## The longitudinal speed of sound of GaBP2 (P3m1) as a function of biaxial strain in the (0001) plane

We seek the biaxial strain in the (0001) plane that brings the longitudinal speed of sound of GaBP2 (P3m1) to 7.39 km/s. The tolerance is 0.02 km/s. Calculations use PBEsol in Quantum ESPRESSO. Calculations are available only at 0, +1, +2 and +3 %.

The first run, at 0 %, gives 7.62 km/s. The search began at an end of the available settings. That result exceeds the target. The next candidate is +1 %, on the only side left. It yields 7.50 km/s. Drawing a straight line through the last two results points to about +1.9 %. At the nearest setting, +2 %, the result is 7.38 km/s. The target is reached within the tolerance. In total, three runs were made.

Below, the runs appear in the order in which they were carried out.

| strain (%) | longitudinal speed of sound (km/s) |
|---|---|
| 0 | 7.62 |
| 1 | 7.50 |
| 2 | 7.38 |